The task is to find the biaxial strain in the (001) plane at which MnPS3 (C2/m) has a band gap of 0.85 eV, to within 0.01 eV. The band gap is calculated with LDA in SIESTA. The geometry of each crystal was taken from a previous relaxation with rev-vdW-DF2. The available settings are -1.6, -0.8, 0, +0.8 and +1.6 %, and no other values can be run.

We start at −0.8 %. The result is 0.82 eV.
Since the result is too low and one point alone does not give a direction, a second run follows at 0 %. The result is 0.85 eV.
This meets the target of 0.85 eV within the tolerance, and the search ends.